Which of 14 crystals that contain phosphorus has a Young's modulus of 89.03 GPa, within 1.00 GPa? To answer this, we calculated the Young's modulus of the candidates one at a time, with GFN1-xTB in tblite.

The table below lists the volume per atom of the candidates, taken from calculations carried out earlier.

```
candidate	structure	volume per atom (Å³)
Al2Ga2AsP3	Amm2	22.0
Ga2In3AsP4	R3m	24.7
Al2Ga4As5P	C222	22.9
In3AsP2	Cmc2_1	27.0
Al2In3P4N	R3m	22.6
Al4As3P	Pmm2	21.5
In5AsP4	Cm	26.9
Al5AsP3N	Imm2	19.5
Al7SbAs2P4	Cm	21.8
AlGaInP3	Cm	23.1
Al5InP6	C222	22.3
Al4Ga2As5P	P3m1	22.3
In6SbAsP4	Cm	27.8
Al2Ga4As3P3	Pm	22.6
```

Within crystals that contain phosphorus, earlier results show the volume per atom and the Young's modulus moving in opposite directions for the most part, with a larger volume per atom mostly meaning a lower Young's modulus, and this informed the order of the search.

1. We began with In6SbAsP4 and obtained a Young's modulus of 51.47 GPa.
2. Since the value lay below the target, the next candidate was Al5AsP3N, which has a smaller volume per atom of 19.5 Å³, and its calculation returned 89.39 GPa.

The calculation for Al5AsP3N gave 89.39 GPa, which satisfies the target of 89.03 GPa. In total the search took two runs.